**A crystal with the wanted longitudinal speed of sound among crystals that contain cadmium**

The task is to find, among 15 crystals that contain cadmium, one with a longitudinal speed of sound of 5.828 km/s within 0.100 km/s. The longitudinal speed of sound is calculated with SevenNet-l3i5 in SevenNet, candidate by candidate.

Each candidate's mean atomic mass is known beforehand:

| candidate | mean atomic mass (u) |
|---|---|
| Cd2BiSbO6 (R3) | 65.16 |
| CdP4 (P2_1/c) | 47.26 |
| ZnCdHg4Te3Se3 (Cm) | 133.32 |
| YCd4BiO4 (P4/mmm) | 81.15 |
| Zn5Cd3S8 (P3m1) | 57.54 |
| ZnCdCu2O4 (Pm) | 46.11 |
| MgZn2CdO4 (Pm) | 41.43 |
| Cd2Ge2Bi2AsP (P1) | 111.74 |
| MgCd2S3 (P3m1) | 57.55 |
| Ca2ZnCdO4 (P4/mmm) | 40.24 |
| ZnAl4CdO8 (F-43m) | 29.55 |
| CdPb2Te3 (P-3m1) | 151.60 |
| ZnCdSn2O6 (Cm) | 51.12 |
| CdPbP2 (P-4m2) | 95.39 |
| Na2SrCdSb2 (Pmc2_1) | 81.59 |

For crystals that contain cadmium, earlier results link a higher mean atomic mass mostly to a lower longitudinal speed of sound. The next candidate is chosen accordingly.

We start with ZnCdCu2O4. Its longitudinal speed of sound comes out as 4.615 km/s.

The result is below the target, so the next candidate has a lower mean atomic mass. ZnAl4CdO8, at 29.55 u, gives 7.721 km/s.

A straight line through the last two results puts the target at a mean atomic mass of about 39.64 u. Of the remaining candidates, Ca2ZnCdO4 comes nearest (40.24 u) and gives 6.346 km/s.

A straight line through the last two results meets the target at a mean atomic mass of about 44.27 u, so we calculate MgZn2CdO4, the nearest remaining at 41.43 u, and get 5.533 km/s.

With all four runs done, the search has not reached its target of 5.828 km/s. The mean atomic mass sought should fall between 40.24 u and 41.43 u, as the results and the search rule indicate, but the untried candidates all lie outside that range. The closest value, 5.533 km/s, belongs to MgZn2CdO4.